To find the biaxial strain in the (0001) plane that gives ZnSiN2 (P3m1) a density of 4.76 g/cm³ within 0.01 g/cm³, I ran PBE calculations in GPAW. Runs are possible only at -1.2, 0, +1.2 and +2.4 %.

The first setting is 0 %. The result is 4.67 g/cm³.

The value so far is too low. Since stretching a crystal usually lowers its density, the next run was -1.2 %, which gave 4.76 g/cm³.

That is close enough to 4.76 g/cm³, so no further runs are needed.